### Screening of crystals of three elements for a target formation energy

Among 10 crystals of three elements, a crystal with a formation energy of -0.996 eV/atom within 0.040 eV/atom is sought. The formation energy is calculated for one candidate at a time, with PBE+D3(BJ) in VASP. Values of mean atomic mass, already known, are tabulated for the candidates below.

```
candidate  structure  mean atomic mass (u)
Ta2ZnS4        P-3m1                  79.4
GaTlS2         P-6m2                  84.6
ZnGeO3           R3m                  37.2
GaAlAs2        P-4m2                  61.6
AsHO3            R-3                  24.8
GaBiTe4         P2/m                 131.5
Ta3WS8          Imm2                  81.9
LuVS6             Pm                  52.3
Sc2Sb2Te3       R-3m                 102.3
W4Se3S5           Cm                  94.4
```

Earlier results for crystals of three elements show that those with a higher mean atomic mass mostly have a higher formation energy. For crystals of three elements, this is used to guide the choice. The first candidate is Sc2Sb2Te3, with a calculated formation energy of -0.201 eV/atom. As the last value lies above the target, ZnGeO3, with a lower mean atomic mass of 37.2 u, follows. It yields -1.311 eV/atom. By linear estimate, the target corresponds to a mean atomic mass of about 55.7 u. The next candidate is therefore LuVS6, whose mean atomic mass is 52.3 u. It gives -0.993 eV/atom. The target of -0.996 eV/atom is met, so this is the crystal that was looked for.